The 12 candidates are crystals that contain nitrogen, and the aim is a band gap of 2.7 eV within 0.2 eV. Calculations use HSE06 in VASP, one candidate per run. A separate PBE relaxation preceded these calculations.

Listed below is the mean atomic mass of each candidate, known beforehand.

```json
[
  {"candidate": "NbN (NiAs type)", "mean atomic mass (u)": 53.46},
  {"candidate": "InAlN2 (R-3m)", "mean atomic mass (u)": 42.45},
  {"candidate": "ScInN2 (P-3m1)", "mean atomic mass (u)": 46.95},
  {"candidate": "Si3Ge3N8 (Imm2)", "mean atomic mass (u)": 29.59},
  {"candidate": "KH2N (P2_1/m)", "mean atomic mass (u)": 13.78},
  {"candidate": "Ge3N4 (Fd-3m)", "mean atomic mass (u)": 39.13},
  {"candidate": "ZrTiN2 (P4/mmm)", "mean atomic mass (u)": 41.78},
  {"candidate": "Si3N4 (P6_3/m)", "mean atomic mass (u)": 20.04},
  {"candidate": "Mn3GaN (Pm-3m)", "mean atomic mass (u)": 49.71},
  {"candidate": "Sc2GaInN4 (P-42m)", "mean atomic mass (u)": 41.31},
  {"candidate": "Si3Ge3N8 (R3)", "mean atomic mass (u)": 29.59},
  {"candidate": "ScInN2 (R-3m)", "mean atomic mass (u)": 46.95}
]
```

Earlier results for crystals that contain nitrogen show that those with a higher mean atomic mass mostly have a smaller band gap. This was used to guide the choice.

The search starts with NbN, for which a band gap of 0.0 eV is obtained.

Too low. Next comes Si3Ge3N8 (Imm2), whose mean atomic mass is lower (29.59 u). Result: 3.3 eV.

The value lies above the target. A higher mean atomic mass is therefore sought, and Ge3N4, at 39.13 u, gives 3.2 eV.

Too high. Next comes ZrTiN2, whose mean atomic mass is higher (41.78 u). Result: 0.0 eV.

Linear estimate: a mean atomic mass of about 39.54 u. Nearest remaining candidate: Sc2GaInN4, at 41.31 u. Result: 2.6 eV.

With this, a crystal matching the target of 2.7 eV is identified. The search ends here.